**Selection of a crystal by shear modulus from crystals that contain strontium**

The aim was to find which of 11 crystals that contain strontium had a shear modulus of 22.5 GPa, within 3.0 GPa. The shear modulus was calculated with MACE-MPA-0 in MACE 0.3.16, one candidate at a time. Earlier calculations had already given the formation energy of every candidate. These values were as follows.

<table>
<tr><th>candidate</th><th>formation energy (eV/atom)</th></tr>
<tr><td>Sr3PbO (Pm-3m)</td><td>-1.519</td></tr>
<tr><td>BaSrRhO4 (I4mm)</td><td>-2.053</td></tr>
<tr><td>SrO (zinc blende)</td><td>-2.720</td></tr>
<tr><td>SrNiWAs2 (I-4m2)</td><td>-0.433</td></tr>
<tr><td>SrHfS3 (cubic perovskite)</td><td>-1.694</td></tr>
<tr><td>Sr3Ru2SnO9 (P4/mmm)</td><td>-2.025</td></tr>
<tr><td>SrGeO3 (cubic perovskite)</td><td>-2.351</td></tr>
<tr><td>Ba2SrZr3O9 (P-3m1)</td><td>-3.370</td></tr>
<tr><td>Sr2NbSnO6 (P4/m)</td><td>-2.632</td></tr>
<tr><td>Sr2HfPbO6 (Fm-3m)</td><td>-2.646</td></tr>
<tr><td>Sr3CaMg8 (P3m1)</td><td>-0.102</td></tr>
</table>

Since earlier results for crystals that contain strontium had mostly paired a higher formation energy with a lower shear modulus, this relation was used to pick the next candidate.

First, Sr3CaMg8 was calculated, giving 16.2 GPa. The value lay below the target. SrNiWAs2, with a lower formation energy of -0.433 eV/atom, was calculated next and gave 24.1 GPa. This crystal met the tolerance, and the search stopped after two runs.